### Crystals of space group P31m: matching a target mean nearest-neighbour distance

The task is to find which of 8 crystals of space group P31m has a mean nearest-neighbour distance of 1.991 Å, within 0.020 Å. The mean nearest-neighbour distance is calculated for one candidate at a time, with PBE in GPAW.

The mean atomic mass needs no calculation here. The known values are listed below.

| candidate | mean atomic mass (u) |
|---|---|
| Li3Sc2AlAs3I3 | 61.9 |
| Y3ScAl6In2N12 | 36.3 |
| Na2TeO | 47.4 |
| ZnBe5Cd3Hg3S12 | 59.8 |
| Na2SeO | 35.2 |
| TaSi5C6 | 32.8 |
| PdSiGe | 69.0 |
| Na2SO | 23.5 |

The candidates are crystals of space group P31m. For such crystals of space group P31m, earlier results link a higher mean atomic mass with a larger mean nearest-neighbour distance in most cases. The choice relies on this link. ZnBe5Cd3Hg3S12 is calculated first. Its mean nearest-neighbour distance is 2.285 Å. Too high. The next pick is Y3ScAl6In2N12, whose mean atomic mass is lower, at 36.3 u. The result is 1.980 Å. This crystal is the one sought. The search ends.